**Tuning the minimum direct gap of MgZn2O3 (P-3m1) by pressure**

Calculations with PBE, run in CP2K, were set up to find the pressure at which the minimum direct gap of MgZn2O3 (P-3m1) reached 1.961 eV, give or take 0.020 eV. Only a fixed set of settings was available for the simulations: 0, 3, 6, 9 and 12 GPa.

Starting at 0 GPa, the calculation returned 1.605 eV.

Since the first run, at one end of the settings, had landed too low, the remaining candidates all lay on one side of it. The calculation at 3 GPa followed and returned 1.705 eV.

A linear estimate from the last two runs put the target near 10.7 GPa, so the run was made at 12 GPa, the closest setting available. It gave 1.974 eV.

This matched 1.961 eV closely enough, and the search was complete.